## Search among crystals of four elements for a set mean nearest-neighbour distance

The search covers 10 crystals of four elements, and ends when a candidate with a mean nearest-neighbour distance of 2.443 Å, within 0.020 Å, is found. Each PBE+D3(BJ) calculation is done in VASP. For each candidate, the mean atomic mass is known in advance:

```
candidate            mean atomic mass (u)
NbMo3Se2S6 (Pm)                        61
Ga4SbAs2P (Amm2)                       73
GaBAsN (P-6m2)                         42
Mo4Te3Se3S2 (Pm)                       89
Zr2TeSeS2 (Pm)                         76
AgBiAsCl (R3m)                        107
VW2MoSe8 (P3m1)                        96
Al3Ga3As2N4 (Amm2)                     41
Nb2Mo2Te3Se5 (P3m1)                    96
In2W2GeP (Amm2)                       117
```

In earlier results for crystals of four elements, those with a higher mean atomic mass have mostly had a larger mean nearest-neighbour distance. This trend, which holds for crystals of four elements, is used to guide the choice.

The search starts with AgBiAsCl, which gives 2.759 Å. This is too high, so a crystal with a lower mean atomic mass is tried next: Zr2TeSeS2, whose mean atomic mass is 76 u. It gives 2.628 Å. The value is above the target. The next candidate has a lower mean atomic mass: NbMo3Se2S6, at 61 u, which gives 2.429 Å. The search is complete after three runs, as this is the crystal sought.